# Which of the crystals that contain scandium has the wanted density

Using PBEsol in Quantum ESPRESSO, we calculate the density of 14 crystals that contain scandium one by one until one reaches 6.8 g/cm³, within 0.2 g/cm³.

Each candidate's mean atomic mass is known from the start and appears in the following table.

```
candidate    structure  mean atomic mass (u)
Rb2KScF6         Fm-3m                    37
ScInO3        P6_3/mmc                    42
Sc2SnO5           Pnma                    36
Sc2CN           P4/mmm                    29
ScAlIn2O6       P4/mmm                    40
ScAl2GaO6         Pmma                    26
Y2ScAu3O6         C2/m                    76
ScAlInAs3         Imm2                    69
ScPt2Sn        Heusler                   138
ScAl3Ga2N6        P3m1                    29
ScCo5           P6/mmm                    57
ScVMnCo           P4mm                    52
Sc4Ni3PdSb4      P-43m                    79
ScCu2Si2        I4/mmm                    46
```

To choose among the candidates, we use what earlier results for crystals that contain scandium show: a higher mean atomic mass mostly comes with a higher density.

First calculated is Y2ScAu3O6, and the result is 8.2 g/cm³. Since the result lies above the target, we turn to a crystal with a lower mean atomic mass. This is ScCo5, at 57 u, and it gives 7.6 g/cm³. Because this is too high, we try ScCu2Si2, which has a lower mean atomic mass (46 u), and obtain 5.3 g/cm³. A linear estimate from the last two results places the target near a mean atomic mass of 53 u. The closest remaining candidate is ScVMnCo, at 52 u. It gives 6.7 g/cm³. With this result the search is complete, and this is the crystal that was looked for.